Determination of the thickness of a film with (11-20) faces giving a set mean nearest-neighbour distance for InPb (R-3m)

The thickness of a film with (11-20) faces is sought at which the mean nearest-neighbour distance of InPb (R-3m) comes to 3.248 Å, within 0.008 Å. The mean nearest-neighbour distance is calculated with PET-MAD-S 1.6 in UPET. Given: calculations can be carried out at 3.5, 7, 10.5 and 14 Å and at no intermediate or further setting.

First result, at 10.5 Å, is 3.221 Å. Below the target, with no direction known from a single run. Run 2, at 7 Å: 3.207 Å. Away from the target, so the direction is reversed. Run at 14 Å: 3.249 Å. This is within the tolerance, and the search ends.